Finding the biaxial strain in the (111) plane that gives MgO (rock salt) a target mean nearest-neighbour distance

At what biaxial strain in the (111) plane does MgO (rock salt) reach a mean nearest-neighbour distance of 2.092 Å, within 0.002 Å? I worked it out with PBEsol calculations in GPAW 26.7.0. The only settings I can do runs at are -1.6, -0.8, 0, +0.8 and +1.6 %.

First I tried 0 %. That gives 2.110 Å.

The result so far is too high, and stretching a crystal usually moves its atoms apart. That points to −0.8 %, and the run there gave 2.100 Å.

Fitting a straight line to the last two points puts the target near −1.44 %, so I ran the closest available setting, −1.6 %, and got 2.091 Å.

Since this is within the tolerance, I ended the search here.